I want the pressure at which CaCo2CO (Fmmm) has a mean nearest-neighbour distance of 2.004 Å, to within 0.002 Å. The runs are PBE calculations in GPAW 26.7.0. The settings available to me are 0, 2, 4 and 8 GPa, and no others.

I start at 4 GPa, which gives 1.984 Å. The last result is too low, and pressure usually brings the atoms closer together. I therefore chose 0 GPa as the next setting. Result: 2.005 Å. Close enough to 2.004 Å. I stop the search after two runs.